## Tuning the volume per atom of NiPdSi2 (P2_1/m) by biaxial strain in the (001) plane

At which biaxial strain in the (001) plane does the volume per atom of NiPdSi2 (P2_1/m) equal 13.160 Å³, within 0.010 Å³? The question is answered by PBEsol calculations in VASP. No settings other than -1, -0.5, 0, +0.5 and +1 % are accessible to calculation.

Starting at 0 %, the calculation gives 13.234 Å³. At this stage the result was too high. It is known that stretching a crystal usually gives it more volume. Accordingly, the search moved to −0.5 %, where the calculated value was 13.183 Å³. The direction was correct, though the step was too small. At −1 %, further along, the result is 13.132 Å³. No setting was found. The results for −1 % and −0.5 % enclose the target of 13.160 Å³ without either lying within the tolerance. A straight line between them meets the target at about −0.73 %. Of the two, −0.5 % gives the nearer value, 13.183 Å³.